We have 8 crystals of two elements. We look for one with a minimum direct gap of 2.595 eV, within 0.200 eV. Each candidate is calculated separately with evGW@r2SCAN, using VASP. The crystal structures were relaxed beforehand with r2SCAN+rVV10.

The mean atomic mass is known in advance for each crystal. Here are the values.

\begin{tabular}{lrr}
\hline
candidate & structure & mean atomic mass (u) \\
\hline
MoO3 & Cmcm & 36.0 \\
Se2C & rutile & 56.7 \\
GeH4 & P2\_12\_12\_1 & 15.3 \\
WS2 & P6\_3/mmc & 82.7 \\
WSe2 & P6\_3/mmc & 113.9 \\
Te2C & rutile & 89.1 \\
WTe2 & P6\_3/mmc & 146.3 \\
CS2 & rutile & 25.4 \\
\hline
\end{tabular}

To choose, we look at earlier results for crystals of two elements. There, a smaller minimum direct gap mostly goes with a higher mean atomic mass.

1. Start with CS2. Its minimum direct gap is 6.255 eV.
2. Too high. We move to a higher mean atomic mass and choose WS2 (82.7 u). This gives 2.456 eV.

This matches the target of 2.595 eV, so this crystal is the answer.